This study seeks the share of As replaced by Sb that brings the volume per atom of Al2AsP (R3m) to 24.93 Å³, within 0.20 Å³, by means of SevenNet-l3i5 calculations with SevenNet. The available runs are restricted to settings of 0, 25, 50, 75 and 100 %.

We begin at 100 %, which gives 25.24 Å³. A result that is too high at the outermost setting leaves only one direction open. The subsequent run therefore used 75 %, for which the value was 24.49 Å³. The target of 24.93 Å³ lies between the results for 75 % and 100 %, which are neighbouring settings, but neither result falls within the tolerance. The closer of the two is 100 %, at 25.24 Å³. Linear interpolation between them reaches the target at approximately 90 %.